**Selecting a crystal by density among crystals of space group F-43m that contain silicon**

This search looks among 10 crystals of space group F-43m that contain silicon for a density of 6.31 g/cm³, within 0.20 g/cm³, calculating one candidate at a time with PBE in VASP 6.6.1. The table lists the mean atomic mass of each candidate, which is already known.

\begin{tabular}{lr}
\hline
candidate & mean atomic mass (u) \\
\hline
WSi5 & 54.0 \\
Zn4SiN & 50.6 \\
ZrRu4Si & 87.3 \\
Si15Ge & 30.9 \\
TaSi2 & 79.0 \\
MgSi4N & 25.1 \\
SiAs3 & 63.2 \\
Mo3Si & 79.0 \\
RuSi4 & 42.7 \\
Si5Se & 36.6 \\
\hline
\end{tabular}

In earlier results for crystals of space group F-43m that contain silicon, crystals with a higher mean atomic mass mostly show a higher density, and the candidates are chosen accordingly. MgSi4N is the first candidate. Its density is 2.86 g/cm³. Since the result is too low, WSi5 is chosen for its higher mean atomic mass (54.0 u). It gives 6.39 g/cm³. This is within the tolerance of the target, so this crystal is the one sought.